Which pressure brings the lattice parameter a of Cu (fcc) to its target value

For Cu (fcc) we set out to find the pressure at which its lattice parameter a reaches 3.537 Å, within 0.005 Å, by calculation with PBEsol in the unnamed code. Our runs are restricted to 0, 4, 8, 12 and 16 GPa, which means any answer must come from among these points.

A first run at 0 GPa yielded 3.563 Å.

The value obtained so far was too high, and since pressure usually shortens the lattice parameters, the search moved to 8 GPa, which gave 3.513 Å.

From a linear estimate based on the last two runs we expected the target at about 4.2 GPa, so we ran at 4 GPa, the closest setting available, and obtained 3.536 Å.

This lies within the tolerance, so the search ended here after three runs.